**Strain along [100] under uniaxial stress needed for a chosen uniaxial stress in Nb2O5 (Cmmm)**

The aim here is to find the strain along [100] under uniaxial stress at which Nb2O5 (Cmmm) has a uniaxial stress of 4.387 GPa, give or take 0.400 GPa. Each run uses SevenNet-l3i5 in SevenNet. The available settings are limited to -2.4, -1.2, +1.2 and +2.4 %.

Run one is at -2.4 % and comes out at -4.226 GPa. +1.2 % comes next, because the value is too low and more stretching needs more tensile stress. This run gives 2.243 GPa.

A straight line through the last two runs reaches the target at about +2.4 %. The nearest available setting is +2.4 %, which gives 4.564 GPa. At +2.4 % the result is 4.564 GPa, which meets the target of 4.387 GPa. That took three runs.